## Which of the crystals that contain lithium has the wanted elastic constant C11

Which of 9 crystals that contain lithium has an elastic constant C11 of 18 GPa, within 4 GPa? The elastic constant C11 is calculated with PET-OMat-S in UPET 0.3.1, one candidate at a time.

Previous calculations provide the mean nearest-neighbour distance of each candidate. They are listed in the table below.

```
candidate              mean nearest-neighbour distance (Å)
Li2AlPTe (P4/mmm)                                   2.5417
Li2SiN2 (I4/mmm)                                    1.7972
Li3As (Fm-3m)                                       2.6512
LiMgSb (half-Heusler)                               2.7544
NaLiCu2Te2 (P-3m1)                                  2.7683
Li8NbO6 (R-3)                                       1.9395
LiTaO3 (R3c)                                        1.9557
CaLi2 (P6_3/mmc)                                    3.2517
LiAlSe2 (R3m)                                       2.3800
```

To choose among the candidates, we use what earlier results for crystals that contain lithium show: a larger mean nearest-neighbour distance mostly comes with a lower elastic constant C11. The first calculation, for Li8NbO6, gives an elastic constant C11 of 163 GPa. The value is too high. A larger mean nearest-neighbour distance should help, so CaLi2 (3.2517 Å) is next. Its result is 19 GPa. That is within the tolerance of the target, and this crystal is the one we wanted.